**Looking through crystals that contain vanadium for a given volume per atom**

Among 11 crystals that contain vanadium, I searched for one with a volume per atom of 12.3 Å³, within 0.4 Å³. The calculations used PBE in VASP, one candidate per run. This table lists the known mean atomic mass of every candidate.

```
candidate    structure  mean atomic mass (u)
VB           rock salt                  30.9
TmV2Fe10          Immm                  63.8
Ti2NbVO8          Cmm2                  30.6
NdTmV4Fe13         R3m                  65.4
Dy7V4InGe12       P4/m                  97.0
ScV6GaGe5        P-6m2                  60.3
ZrVZn             Imma                  69.2
NbV3O8            Cmmm                  31.1
Ba2VAlSe6       P4/mmm                  82.6
Ta3VP4            Pmm2                  89.7
Hf2TaVO8          P2/m                  59.7
```

Earlier results tell us something about crystals that contain vanadium. When the mean atomic mass is higher, the volume per atom is mostly larger too. I relied on that. Ta3VP4 came first. Its volume per atom is 15.4 Å³. Too high, so I picked Ba2VAlSe6, whose mean atomic mass is lower at 82.6 u. Its result is 25.7 Å³. The rule of thumb doesn't hold for Ba2VAlSe6. Its result moved away from the target, so mean atomic mass is not the whole story. Since the value is too high, we move to a lower mean atomic mass and calculate Ti2NbVO8 (30.6 u), which yields 10.9 Å³. A straight line through the last two results puts the target at a mean atomic mass of about 35.5 u. NbV3O8 comes nearest among those left, at 31.1 u. It gives 10.5 Å³. NbV3O8 took the result further from the target. That shows the mean atomic mass is only a rough guide. Because the result is too low, Hf2TaVO8 is calculated next. Its mean atomic mass of 59.7 u is higher, and it yields 12.1 Å³. Hf2TaVO8 meets the target with 12.1 Å³. That took five runs.